Which of 8 crystals of four elements has a bulk modulus of 69.5 GPa, within 4.0 GPa? Bulk modulus is calculated one candidate at a time with PET-OMAD-S in UPET.

The volume per atom of each candidate is known from earlier calculations.

<table>
<tr><th>candidate</th><th>volume per atom (Å³)</th></tr>
<tr><td>AlGa3Sb2P2 (Pmm2)</td><td>24.120</td></tr>
<tr><td>GaIn4Sb2P3 (Cm)</td><td>27.499</td></tr>
<tr><td>ZnTl2GeSe4 (I-42m)</td><td>25.192</td></tr>
<tr><td>Sc4InB2N7 (Cm)</td><td>11.356</td></tr>
<tr><td>CsKMgSe2 (P-4m2)</td><td>33.394</td></tr>
<tr><td>Zr2ZnCuSi4 (P-4m2)</td><td>15.338</td></tr>
<tr><td>HfVMoC2 (R3m)</td><td>11.777</td></tr>
<tr><td>SrBiAsS6 (P312)</td><td>25.158</td></tr>
</table>

The choice is guided by earlier results for crystals of four elements: where the volume per atom is larger, the bulk modulus is mostly lower.

Start with AlGa3Sb2P2. Its bulk modulus is 62.2 GPa. The value lies below the target, and a candidate with a smaller volume per atom is taken: HfVMoC2 (11.777 Å³), which gives 222.1 GPa. The result is too high, so Zr2ZnCuSi4 follows, its volume per atom larger at 15.338 Å³. Result 123.8 GPa. For the wanted crystal, the search rule and the results so far give a volume per atom between 15.338 Å³ and 24.120 Å³. All untried candidates lie outside this range, so the search ends without a match. AlGa3Sb2P2 came closest, at 62.2 GPa.